The search concerned 8 crystals of space group I4_1md. A minimum optical phonon frequency of 116 cm⁻¹, with a tolerance of 3 cm⁻¹, was to be found, and the candidates were calculated one at a time at the PET-MAD-S 1.6 level with UPET. Values of bulk modulus from earlier calculations are collected below for all candidates.

| candidate | bulk modulus (GPa) |
|---|---|
| NaLuSeS | 54 |
| LuAgSeS | 76 |
| B2TeS2 | 72 |
| NbAs | 155 |
| TaAs | 151 |
| NbBi | 121 |
| NbP | 169 |
| CaCuAs | 63 |

Among crystals of space group I4_1md, a higher bulk modulus has mostly been found together with a higher minimum optical phonon frequency in earlier results. The choice of the next candidate is guided by this. The first candidate was NaLuSeS, for which a minimum optical phonon frequency of 63 cm⁻¹ was obtained. The value falls short of the target. Accordingly, NbBi, whose bulk modulus is higher at 121 GPa, was calculated next and yielded 94 cm⁻¹. A linear estimate from the last two results indicated a bulk modulus of about 169 GPa. The nearest remaining candidate, NbP (169 GPa), yielded 177 cm⁻¹. The value exceeds the target. Accordingly, TaAs, whose bulk modulus is lower at 151 GPa, was calculated next and yielded 117 cm⁻¹. This crystal meets the tolerance and is recorded as the result of the search, which required four runs.